Tuning the mean nearest-neighbour distance of InP (wurtzite) by thickness of a film with (10-10) faces

For InP (wurtzite), the mean nearest-neighbour distance depends on the thickness of a film with (10-10) faces. Using LDA in SIESTA 5.4.2, we search for the thickness of a film with (10-10) faces that gives 2.5015 Å, within 0.0010 Å. Consider only 3.6, 7.3, 10.9 and 14.6 Å, since runs at any other setting are not possible here.

The first run, at 3.6 Å, gives 2.4896 Å. At the outermost setting the value is too low. The remaining candidates all lie on one side, and the next is 10.9 Å. This run gives 2.5015 Å. The tolerance is satisfied, and the search is complete.